Finding the strain along [100] under uniaxial stress that gives NbOsO4 (Cmmm) a target mean nearest-neighbour distance

Which strain along [100] under uniaxial stress brings the mean nearest-neighbour distance of NbOsO4 (Cmmm) to 2.0101 Å, within 0.0009 Å? The answer is sought with PBE in the unnamed code. Calculations are available only at the following settings: -1, 0, +1 and +2 %.

The first run, at 0 %, gives 2.0145 Å.

So far the result is too high. It is known that stretching a crystal usually moves its atoms apart. The search therefore continues with −1 % and obtains 2.0100 Å.

That falls within the tolerance, which ends the search. It took two runs in total.